Which thickness of a film with (11-20) faces gives AlGa2N3 (P3m1) a mean nearest-neighbour distance of 1.863 Å, within 0.001 Å? Runs with PBE in Quantum ESPRESSO 7.5 settle it. Only 4.8, 6.4, 8 and 9.5 Å are available as settings for the runs.

The run at 6.4 Å comes first and returns 1.872 Å. Since one run cannot tell which way lowers the value, the next run is at 9.5 Å, giving 1.892 Å. The result moved in the wrong direction. Going to the other side, at 4.8 Å, gives 1.863 Å. That meets the target 1.863 Å within the tolerance. Search complete after three runs.